## Finding the thickness of a film with (11-20) faces at which AlCu (WC type) has a given mean nearest-neighbour distance

Exercise: at which thickness of a film with (11-20) faces does the mean nearest-neighbour distance of AlCu (WC type) reach 2.4674 Å, within 0.0020 Å? We answer this with calculations using PET-OMAD-S in UPET. The allowed settings are 5.5, 8.3, 11 and 13.8 Å. We cannot run a calculation at any other setting.

First, a run at 11 Å. This gives 2.4863 Å. Too high. With one point we cannot tell which way to move. So we try 5.5 Å. The result is 2.4581 Å. Between 5.5 Å and 11 Å the value passes the target. We run at 8.3 Å and get 2.4666 Å. This meets the target of 2.4674 Å within the tolerance. The search took three runs.